Finding the biaxial strain in the (001) plane that gives GaAs (zinc blende) a target maximum zone-centre phonon frequency without LO shift

At which biaxial strain in the (001) plane does the maximum zone-centre phonon frequency without LO shift of GaAs (zinc blende) come to 274.20 cm⁻¹, within 1.00 cm⁻¹? Calculations with PBEsol in GPAW answer the question. Runs exist only at the following settings: -3, -1.5, 0, +1.5 and +3 %.

A first run at +1.5 % returns 262.46 cm⁻¹. The value lies below the target. A single run cannot tell the direction, so we try 0 % next and obtain 267.59 cm⁻¹. A straight line through the two latest runs hits the target at roughly -1.9 %. At -1.5 %, the nearest available setting, the result is 273.92 cm⁻¹. This lies within the tolerance, so the search stops.